# Biaxial strain in the (100) plane as a handle on the mean nearest-neighbour distance of AlGa4N5 (I-4m2)

What we want is the biaxial strain in the (100) plane at which AlGa4N5 (I-4m2) has a mean nearest-neighbour distance of 1.9290 Å, give or take 0.0010 Å. To find it, we run PBEsol calculations in SIESTA. Here the choice is fixed in advance: a run is possible at -1.5, -0.75, 0, +0.75 and +1.5 % and at no other setting.

At 0 %, the first calculation comes out at 1.9380 Å. With the value too high, and given that stretching a crystal usually moves its atoms apart, the next setting to try is −0.75 %. It gives 1.9296 Å. Here the result is inside the tolerance, and the search is done after two runs.